Among 9 crystals that contain scandium, I searched for one with a Debye temperature of 549.83 K, within 10.00 K. The calculations used SevenNet-0 in SevenNet, one candidate per run. Below is the mean atomic mass of each candidate, known before the search.

```
candidate   structure  mean atomic mass (u)
BaScNbSnO6        R3m                  49.0
Ba2LiScO4      P4/mmm                  48.8
ScAlCd4O7    P6_3/mmc                  48.7
ScTlS2       P6_3/mmc                  78.4
ScInN2           Pmmn                  46.9
YScTe2           R-3m                  97.3
Y2ScAlO6        P-6m2                  34.6
ScCuW2O8           P2                  50.3
Lu5Sc3Te        P-62m                 126.4
```

I went by a trend seen in earlier results for crystals that contain scandium. Those with a higher mean atomic mass mostly have a lower Debye temperature.

The search began with ScInN2. That gives 512.17 K. Too low, so I picked Y2ScAlO6, whose mean atomic mass is lower at 34.6 u. Its result is 548.05 K. This is the one. The search among the crystals stops here.